Selecting among crystals that contain titanium by effective hole mass

The search asks which of 10 crystals that contain titanium has an effective hole mass of 2.84 mₑ, within 0.09 mₑ. The effective hole mass is calculated with LDA+U in SIESTA 5.4.2, one candidate at a time. Structural relaxation was done in a separate, earlier step with r2SCAN, and the values here were computed on the resulting structures.

Values of the band gap for all candidates, taken from earlier calculations, appear in the following table.

| candidate | structure | band gap (eV) |
|---|---|---|
| Sr3HfTiO7 | I4mm | 2.12 |
| TiGe3O8 | C2/m | 1.95 |
| PbTiO3 | cubic perovskite | 1.89 |
| TiO2 | I4_1/amd | 2.34 |
| ZrTiPb2O6 | Amm2 | 2.71 |
| Ba2TiPbO6 | P4/mmm | 0.52 |
| MgTi2O5 | Cmcm | 3.34 |
| BaTiO3 | I4/m | 2.61 |
| MgHfTiO5 | Amm2 | 3.37 |
| Mg2ZrHfTi2O10 | Cm | 3.35 |

Since earlier results for crystals that contain titanium show that those with a larger band gap mostly also have a larger effective hole mass, the band gap served as a guide in choosing the next candidate. The first candidate is ZrTiPb2O6, which gives 0.54 mₑ. Being below the target, this calls for a larger band gap. The next candidate is therefore MgHfTiO5, whose band gap of 3.37 eV leads to 2.76 mₑ. That result matches the target of 2.84 mₑ, so this crystal is the one that was sought.